Among 11 crystals of space group Cm, we seek one with a band gap of 0.72 eV within 0.08 eV. The calculations use LDA as implemented in SIESTA 5.4.2, one candidate at a time. The geometries come from an earlier relaxation with rev-vdW-DF2.

For guidance, the known mean atomic mass of each candidate appears below.

```
candidate  mean atomic mass (u)
GaIn7S8                      71
AlB5N6                       14
TiWMo2Te8                   120
ZnSn7O8                      64
MgSnO2                       44
GeSb2Te4                    118
Sc4Te3S3                     66
InB5N6                       21
WMoTe2Se2                   115
CdGeSn2O4                    61
GePbO2                       78
```

Previous results on crystals of space group Cm indicate that the band gap is mostly smaller where the mean atomic mass is higher. The search relies on this trend.

Sc4Te3S3 is calculated first. The result is 0.23 eV. The result is too low. We therefore pick a crystal with a lower mean atomic mass: MgSnO2, at 44 u. It gives 1.32 eV. The last two results define a straight line. It meets the target at a mean atomic mass of roughly 56 u. We take CdGeSn2O4 (61 u), the nearest candidate left, and obtain 0.77 eV. The target, 0.72 eV, is thus met by this crystal. In total the search took three runs.